Search over 15 crystals that contain lanthanum for a bulk modulus of 171 GPa within 4 GPa. Method: PET-OMat-S+D3(BJ) in UPET 0.3.1, one candidate per run.

The table lists the volume per atom of every candidate, as known from earlier calculations.

```json
[
  {"candidate": "LaYV2O8 (I-4m2)", "volume per atom (Å³)": 14.4},
  {"candidate": "NaLaMg4As4 (P2/m)", "volume per atom (Å³)": 23.3},
  {"candidate": "RbKLa2S4 (C2/m)", "volume per atom (Å³)": 29.1},
  {"candidate": "LaNbN2Cl2 (R3m)", "volume per atom (Å³)": 18.9},
  {"candidate": "La3LuN4 (Pm-3m)", "volume per atom (Å³)": 17.1},
  {"candidate": "LaClO (P4/nmm)", "volume per atom (Å³)": 19.2},
  {"candidate": "KLaBrN (R3m)", "volume per atom (Å³)": 24.9},
  {"candidate": "NaLaMg4Sb4 (P2/m)", "volume per atom (Å³)": 28.0},
  {"candidate": "NaLaMg4P4 (P2/m)", "volume per atom (Å³)": 21.5},
  {"candidate": "Cs3La3Si2Br4 (Cc)", "volume per atom (Å³)": 39.8},
  {"candidate": "LaSc5GaN7 (Cm)", "volume per atom (Å³)": 12.1},
  {"candidate": "La2Se2S (P-6m2)", "volume per atom (Å³)": 33.9},
  {"candidate": "La2Se3 (R-3m)", "volume per atom (Å³)": 31.8},
  {"candidate": "LaScO3 (P-6m2)", "volume per atom (Å³)": 18.6},
  {"candidate": "LaInSe3 (Pnma)", "volume per atom (Å³)": 26.1}
]
```

For crystals that contain lanthanum, earlier results link a larger volume per atom mostly to a lower bulk modulus. The next candidate is picked accordingly. Start with LaClO: 76 GPa. The result is too low. LaSc5GaN7, with the smaller volume per atom of 12.1 Å³, follows and gives 172 GPa. This is the crystal sought. The search took two runs.